For CO2 (Pnma), the band gap is to be brought to 8.10 eV, within 0.01 eV, by choosing the pressure. Calculations with TPSSh in VASP 6.6.1 at different settings settle the question. Before these calculations, the structures were relaxed with HSE06+D3, which is not the method used for the values themselves. Here the available settings are 0, 1, 2, 3 and 4 GPa, and results exist for no others.

We begin at 2 GPa and obtain 8.13 eV. This is too high, and with a single run it is not clear which way to go, so a second run is made at 4 GPa. It gives 8.19 eV. A straight line through the last two runs reaches the target at about 1.0 GPa. The nearest available setting is 1 GPa, which gives 8.09 eV. That is close enough to the target, and the search is complete after three runs.